For La2TaNbO8 (C2) we set out to find the share of La replaced by Y at which its mean nearest-neighbour distance reaches 1.9710 Å, within 0.0009 Å, by calculation with PBEsol in CP2K. The calculations could only be carried out at 0, 25, 50, 75 and 100 %, so the answer has to be read from these settings.

Our starting point was 50 %, where the calculation gave 1.9682 Å. Since the value was below the target and one run alone gave no indication of direction, we tried 100 % next and obtained 1.9564 Å. Because the last step had led the wrong way, we reversed direction and ran at 0 %, obtaining 1.9797 Å. The results at 0 % and 50 % lie on either side of the target, so we continued at 25 %, between them, obtaining 1.9725 Å. The settings 25 % and 50 % are neighbours, and the target of 1.9710 Å lies between their results, yet both miss it by more than the tolerance allows. The closest result came from 25 %, at 1.9725 Å, and a linear interpolation suggests the target would be reached at about 34 %.